Finding the biaxial strain in the (0001) plane that gives Ca2SiCO6 (R32) the wanted band gap

Using PBE in VASP, I vary the biaxial strain in the (0001) plane until the band gap of Ca2SiCO6 (R32) is 3.803 eV to within 0.009 eV. The settings open to me are -1.2, 0, +1.2 and +2.4 %, and nothing else.

At 0 % the result is 3.754 eV. Below target. One run is not enough to choose a direction, so next is +2.4 %, giving 3.609 eV.

The last two runs, joined by a straight line, point to about -0.8 %. The closest I can take is -1.2 %, which gives 3.798 eV. Close enough to 3.803 eV. Search done.